The aim is to find, among 9 crystals of space group I4/mmm that contain oxygen, one with a volume per atom of 17.73 Å³ (tolerance 0.50 Å³). Candidates are calculated one by one using SevenNet-l3i5 in SevenNet. The table below gives the known mean atomic mass for every candidate.

```
candidate,mean atomic mass (u)
Sr4P2O,61.20
Zr2Pb3O7,76.34
NaAgO,48.95
Sr2Cu3Br2O4,53.61
Ca3Zr2O7,34.56
Zr2TiN2O,45.72
Ba4Sb2O,115.55
Ba3Zr2O7,58.87
Sr3Zr2O7,46.44
```

Earlier results for crystals of space group I4/mmm that contain oxygen show that those with a higher mean atomic mass mostly have a larger volume per atom, and this guided the choice of candidates.

The first candidate is Sr3Zr2O7, with a volume per atom of 15.47 Å³. As the result falls short of the target, the next candidate has a higher mean atomic mass. Sr2Cu3Br2O4 (53.61 u) yields 19.07 Å³. Draw a straight line through the last two results. It reaches the target near a mean atomic mass of 50.94 u. The closest remaining candidate is NaAgO (48.95 u), and it gives 18.03 Å³. That matches 17.73 Å³ closely enough, so the search stops after three runs.